We look for the biaxial strain in the (0001) plane at which TaN (WC type) has a strain normal to the plane of 0.426 %, within 0.090 %. All runs use PBEsol in VASP 6.6.1. Calculations can be run at -2.4, -1.2, +1.2 and +2.4 % and at no other settings.

Starting at −2.4 % gives 0.977 %. So far the result is too high, and a crystal that is stretched in a plane usually gets thinner across it. The search therefore moves to +1.2 %, giving −0.434 %. A straight line through the last two runs reaches the target at about −1.0 %. The nearest available setting, −1.2 %, gives 0.468 %. This is close enough to the target, and the search ends after three runs.